# A worked search: the band gap of films that contain gallium

In this example we had 11 films that contain gallium and wanted to find one with a band gap of 0.91 eV, within 0.05 eV. We calculated the band gap with PBE in VASP 6.6.1, one candidate at a time.

We began by looking up the mean nearest-neighbour distance of each candidate, which earlier calculations had already provided. These values are collected here.

```
candidate          crystal structure                   film  mean nearest-neighbour distance (Å)
GaInSbP(11-20)                  P3m1                  4.3 Å                               2.4624
Ga3SbAsP(010)                     Cm                  4.1 Å                               2.4019
Al2GaAs3(100)                  I-4m2                  6.0 Å                               2.4704
AlGa2P2N(010)                      –  7 Å, P at the surface                               2.0483
AlGaIn2As4(010)                   Cm                  4.2 Å                               2.4848
Ga5SbAs4(11-20)                  R3m                  8.3 Å                               2.4949
GaAlSb2(010)                      Cm                  8.8 Å                               2.6828
Al2GaAs2P(100)                 I-4m2                  8.0 Å                               2.4114
Y2GaSn2As(010)                  Amm2                  4.4 Å                               2.8780
AlGa4P5(100)                     I-4                 17.4 Å                               2.3796
AlGaIn2Sb4(11-20)                R3m                 11.4 Å                               2.7459
```

Our choice was guided by earlier results for films that contain gallium. In those, a larger mean nearest-neighbour distance had mostly come with a smaller band gap. As the first candidate we took AlGaIn2As4(010). The result was 1.66 eV. We were above the target. Following the rule of thumb, we tried AlGaIn2Sb4(11-20), whose mean nearest-neighbour distance of 2.7459 Å is larger. The result was 0.55 eV. From a linear estimate through the last two points, the target lay near a mean nearest-neighbour distance of 2.6612 Å. The nearest candidate left was GaAlSb2(010), with 2.6828 Å. Its result was 0.75 eV. The last value was too low, so we looked for a smaller mean nearest-neighbour distance. With 2.4949 Å, Ga5SbAs4(11-20) fit, and it gave 0.94 eV. That was close enough, and we had found the crystal we were after.